For Al3InSb4 (Pmm2), we are looking for the biaxial strain in the (100) plane that gives a minimum direct gap of 0.76 eV within 0.01 eV. Each run is a PBE calculation in VASP 6.6.1. The available settings are -2.25, -1.5, -0.75 and 0 %, and nothing in between can be run.

At −2.25 %, the starting point, the result is 0.82 eV. A value that is too high from the very end of the range narrows things down to one side. Our next run therefore used −1.5 %, and it returned 0.81 eV.

The last step helped but did not reach the target, so we continued to 0 %. The result is 0.72 eV. From the last two points, a straight line hits the target at roughly −0.67 %. The closest setting on offer is −0.75 %, with a result of 0.79 eV. Settings −0.75 % and 0 % are neighbours, and the target of 0.76 eV lies between their results, but neither result is within the tolerance. The closest is −0.75 %, with 0.79 eV. A straight line between the two results reaches 0.76 eV at about −0.43 %.